The aim is to find which of 10 crystals of space group P-43m has a volume per atom of 32.896 Å³, to within 0.400 Å³. The volume per atom is calculated with r2SCAN+D3(BJ) in the unnamed plane-wave code, one candidate at a time.

For every candidate, the mean atomic mass is known in advance:

| candidate | mean atomic mass (u) |
|---|---|
| Zn3CdS4 | 55 |
| ZnCd3Te4 | 114 |
| TaCu3Se4 | 86 |
| Zn3CdTe4 | 102 |
| Zn3CdSe4 | 78 |
| CuBC4N4 | 18 |
| Ag4BrCl3 | 77 |
| Ag4Br3Cl | 88 |
| Na3Li5Se4 | 35 |
| Zn3BeSe4 | 65 |

Previous work on crystals of space group P-43m shows that a higher mean atomic mass usually goes with a larger volume per atom. Within crystals of space group P-43m, this serves as a guide when choosing which candidate to calculate. For Ag4BrCl3, the first candidate, the volume per atom comes out at 27.098 Å³. Too low, so the search moves to a higher mean atomic mass. ZnCd3Te4, at 114 u, yields 32.868 Å³. With 32.868 Å³, ZnCd3Te4 meets the target of 32.896 Å³, after two runs.